Finding the strain along [100] under uniaxial stress at which HfTiSi4 (Amm2) reaches a given mean nearest-neighbour distance

The question is at which strain along [100] under uniaxial stress the mean nearest-neighbour distance of HfTiSi4 (Amm2) reaches 2.5326 Å, within 0.0010 Å. I answered it with MACE-MPA-0 calculations in MACE. Settings other than -1, 0, +1 and +2 % cannot be run.

At +1 %, the first run gives 2.5402 Å. The value so far is too high. Since stretching a crystal usually moves its atoms apart, the next run was -1 %, which gave 2.5255 Å. From a straight line through the last two points, the target falls at about 0.0 %. At 0 %, the nearest setting, the result is 2.5326 Å. That is close enough to 2.5326 Å, so no further runs are needed.